Which pressure gives Mg2Ge (antifluorite) a volume per atom of 20.6 Å³, within 0.1 Å³? To find out, we ran r2SCAN calculations in VASP at several settings. The available settings for this search are 0, 1, 2 and 3 GPa, so the answer has to be taken from these alone.

We begin at 1 GPa, which yields 21.0 Å³. Because pressure lowers the volume per atom, a result that is too high tells us which side of the range to try next. We therefore choose 2 GPa and obtain 20.7 Å³. This is within the tolerance of the target, so the search ends here.